### Strain along [0001] under uniaxial stress needed for a target volume per atom of Mg3Zn2CdSe3S3 (P31m)

Which strain along [0001] under uniaxial stress brings the volume per atom of Mg3Zn2CdSe3S3 (P31m) to 23.16 Å³, within 0.02 Å³? Calculations with PET-OMAD-S, done in UPET, settle this. Only the settings -2.4, -1.2, 0, +1.2 and +2.4 % can be computed.

At 0 %, the first run gives 23.39 Å³. The value so far is too high. Since stretching a crystal usually gives it more volume, the next setting is −2.4 %. It gives 23.16 Å³. This lies within the tolerance. The search is complete after two runs.